Target: a band gap of 2.83 eV within 0.10 eV. Candidates: 16 crystals that contain zinc. Calculations: HSE06+D3(BJ), VASP 6.6.1, one at a time. Structures: relaxed with r2SCAN before these calculations. Candidates and their known mean atomic mass:

| candidate | structure | mean atomic mass (u) |
|---|---|---|
| LiZnAs | half-Heusler | 49 |
| MgZn5O6 | C222 | 37 |
| NaZnAs | half-Heusler | 54 |
| Mg2Zn2SiGeS8 | C2/m | 38 |
| ZnCdO2 | Cm | 52 |
| Mg5Zn3Se4S4 | Cm | 48 |
| MgZn3O4 | Pm | 36 |
| ZnHgTeS | P3m1 | 106 |
| ZnCdO2 | P3m1 | 52 |
| Zn2Cd2TeSe2S | Pmm2 | 84 |
| ZnSe | rock salt | 72 |
| Zn3CdTeSe2S | Pmm2 | 78 |
| ZnPbO2 | P2_1/m | 76 |
| ZnCd5Se6 | C2/m | 92 |
| MgZn6CdO8 | Pm | 41 |
| ZnCdO2 | Pmc2_1 | 52 |

Earlier results for crystals that contain zinc show that those with a higher mean atomic mass mostly have a smaller band gap. This guides the choice among the candidates.

For ZnHgTeS, the first candidate, the band gap is 0.60 eV. Below the target, so the choice moves to a lower mean atomic mass. ZnCdO2 (Cm) (52 u) gives 1.54 eV. Too low, so a crystal with a lower mean atomic mass is next: MgZn3O4, with mean atomic mass 36 u. It gives 3.00 eV. A straight line through the last two results puts the target at a mean atomic mass of about 38 u. Nearest among those left: Mg2Zn2SiGeS8 (38 u), which gives 0.87 eV. The result falls short of the target. Next: MgZn5O6, whose mean atomic mass is lower (37 u). Result: 2.80 eV. The target is 2.83 eV, and this crystal meets it. Total: five runs.